**Which biaxial strain in the (0001) plane gives ZrMoN2 (P-3m1) the wanted volume per atom**

This exercise finds the biaxial strain in the (0001) plane giving ZrMoN2 (P-3m1) a volume per atom of 10.97 Å³, within 0.01 Å³. All runs are SevenNet-0 calculations in SevenNet 0.13.0. Only the settings 0, +0.5, +1 and +1.5 % are available for runs.

Starting at +0.5 % gives 11.03 Å³. So far the result is too high. We know that stretching a crystal usually gives it more volume. This points to 0 % as the next setting, which gives 10.97 Å³. This meets the target of 10.97 Å³ within the tolerance, and the search stops.